Calculations at the LDA+SOC level with VASP were used to find the pressure for which the band gap of CdSe (zinc blende) equals 0.42 eV to within 0.01 eV. Runs can be performed only at the settings 0, 1, 2, 3 and 4 GPa, and no intermediate values are accessible.

The first calculation, performed at 1 GPa, yielded 0.33 eV. As the result fell short of the target and one run does not indicate the direction, a second calculation was performed at 2 GPa, yielding 0.36 eV. A linear estimate from the previous two runs suggests 4.0 GPa. Accordingly, 4 GPa was chosen as the nearest available setting, yielding 0.42 eV. With this value, the target is reproduced within the tolerance, and the search was terminated.